Search over pressure for a target density in SrMgZrHfO6 (Pmm2)

We search for the pressure at which the density of SrMgZrHfO6 (Pmm2) reaches 5.75 g/cm³ within 0.01 g/cm³, using PET-MAD-S 1.6 calculations in UPET 0.3.1. The available settings are limited to 0, 2, 4 and 8 GPa.

At 0 GPa, the first calculation yields 5.59 g/cm³.

The current value is too low. Since pressure raises the density, the next run uses 2 GPa and gives 5.67 g/cm³.

A straight line through the last two runs reaches the target at about 4.0 GPa. The nearest available setting is 4 GPa, which gives 5.75 g/cm³.

This value is within the tolerance, which ends the search.